Let us find the strain along [010] under uniaxial stress at which FeP (Pnma) reaches a uniaxial stress of 0.400 GPa, to within 0.030 GPa. We try settings one at a time, calculating each with the chgnet package at the CHGNet 0.3.0 level. Keep in mind that results can be obtained for -2, -1, +1 and +2 % only, so those are the settings we can check.

We start at +2 %. The result is 0.471 GPa. So far the result is too high. Here it helps that more stretching needs more tensile stress. Following that, we move to +1 %, which gives 0.396 GPa. This meets the target of 0.400 GPa within the tolerance, which took two runs in all.